For HfZnF6 (Fm-3m), which biaxial strain in the (110) plane gives a volume per atom of 16.611 Å³, to within 0.030 Å³? Calculations with PBE, run in GPAW, will tell us. Calculations can only be run at the following settings: -3.6, -2.4, -1.2 and 0 %.

The first calculation is made at -2.4 % and gives 16.436 Å³. The value so far is too low. Since stretching a crystal usually gives it more volume, the next setting should be 0 %, which gives 16.821 Å³. A straight line through the last two runs reaches the target at about -1.3 %. The nearest available setting is -1.2 %, which gives 16.631 Å³. This result is close enough to the target, so no further runs are needed.